Aim: find the pressure at which the minimum direct gap of KHf2BiO6 (Amm2) reaches 4.05 eV, within 0.01 eV. Calculations with PBEsol in VASP 6.6.1 answer this. Calculations can be done at 0, 5, 10 and 15 GPa and at no other setting.

Run 1 is at 0 GPa. It gives 3.91 eV. The first run used a setting at one end of the range. Its value was too low. Only settings on one side remain. The next run uses 10 GPa. It gives 4.05 eV. This matches 4.05 eV within the tolerance. The search stops after two runs.